# Which of the crystals that contain barium meets a set elastic constant C12

The target was an elastic constant C12 of 104.2 GPa, within 2.0 GPa, among 13 crystals that contain barium. Calculations used PET-MAD-S 1.6 in UPET 0.3.1, one candidate at a time. Values of mean nearest-neighbour distance for all candidates were available from earlier calculations and are tabulated below.

| candidate | mean nearest-neighbour distance (Å) |
|---|---|
| Ba2Ag2SeC (P-6m2) | 2.7500 |
| BaMg2Pb (P4/mmm) | 3.3433 |
| Ba2CdSe2F2 (P-4m2) | 2.6626 |
| BaSrMg4Sb4 (P-3m1) | 3.0016 |
| Ba2AuClO2 (R-3m) | 2.4178 |
| Ba2ZrHfTe6 (P-3m1) | 3.0803 |
| BaTiO3 (cubic perovskite) | 2.1622 |
| Ba3CdF8 (Pm-3m) | 2.4920 |
| BaCuF3 (cubic perovskite) | 2.2830 |
| Ba2SbI (P4/mmm) | 3.4713 |
| Ba2ZnWS6 (Fm-3m) | 2.5954 |
| BaCd2TeC (P3m1) | 2.6113 |
| Ba2ZrPbO6 (P4/mmm) | 2.2822 |

The choice of candidates followed a trend seen in earlier results for crystals that contain barium: where the mean nearest-neighbour distance was larger, the elastic constant C12 was mostly lower.

1. First, Ba2ZrPbO6 was calculated. Its elastic constant C12 came out as 64.8 GPa.
2. Since the value fell short of the target, BaTiO3 was chosen for its smaller mean nearest-neighbour distance of 2.1622 Å. Its result was 103.0 GPa.

With this result inside the tolerance, the crystal was identified and no further candidates were examined. The search used two runs.